### Volume per atom of LaHO2 (P2_1/m) as a function of biaxial strain in the (001) plane

Calculations with r2SCAN in VASP 6.6.1 locate the biaxial strain in the (001) plane that brings the volume per atom of LaHO2 (P2_1/m) to 12.645 Å³, within 0.040 Å³. Results are available solely for -4.5, -3, -1.5 and 0 %.

At 0 % the result is 13.377 Å³. With the current value too high, the search moves to −1.5 %, because stretching a crystal usually gives it more volume. This setting gives 13.139 Å³.

A straight line through the last two runs reaches the target at about −4.6 %, and the nearest available setting, −4.5 %, gives 12.667 Å³. As this lies within the tolerance, no further runs are needed. The search took three runs.

The following table lists all runs in chronological order.

```
strain (%)	volume per atom (Å³)
0	13.377
-1.5	13.139
-4.5	12.667
```